Tuning the minimum direct gap of HfZn2GeO6 (R3) by biaxial strain in the (0001) plane

We look for the biaxial strain in the (0001) plane at which the minimum direct gap of HfZn2GeO6 (R3) reaches 4.864 eV, within 0.020 eV, using HSE06 in VASP. The structures had been relaxed beforehand with PBEsol. We can run at -0.8, 0, +0.8 and +1.6 % only.

First, at 0 %: 4.789 eV.

This lies below the target. A second run at −0.8 % sets the direction and gives 4.875 eV. That is close enough to the target of 4.864 eV, and the search stops here.